Setting the minimum direct gap of BaZr2PbO6 (Pmm2) by biaxial strain in the (001) plane

The goal is the biaxial strain in the (001) plane at which BaZr2PbO6 (Pmm2) has a minimum direct gap of 4.49 eV, to within 0.01 eV. Each run uses mBJ in VASP. Before these calculations, each structure was relaxed with PBEsol. Runs are possible only at -3, -2, -1 and 0 %.

A first calculation at 0 % gives 4.39 eV. The result is too low, and the first run sat at the edge of the range. So only one direction is left. Running -1 % gives 4.44 eV. A straight line through the last two runs reaches the target near -2.0 %. The nearest available setting is -2 %, which gives 4.49 eV. The target is 4.49 eV, and this result lies within the tolerance. We stop here.